Which biaxial strain in the (001) plane gives MgZnO2 (Cmmm) a strain normal to the plane of -1.45 %, to a tolerance of 0.20 %? Runs with r2SCAN in the unnamed plane-wave code settle the question. Calculations are available at the following settings only: -1.6, -0.8, +0.8 and +1.6 %.

At -0.8 %, the starting point, the result is 0.79 %. The search has so far produced a value that is too high. Because a crystal that is stretched in a plane usually gets thinner across it, it proceeds to +1.6 %, where the result is -1.49 %. That result lies within the tolerance, and the search is complete. By interpolation between runs, the setting for exactly -1.45 % is roughly +1.558 %.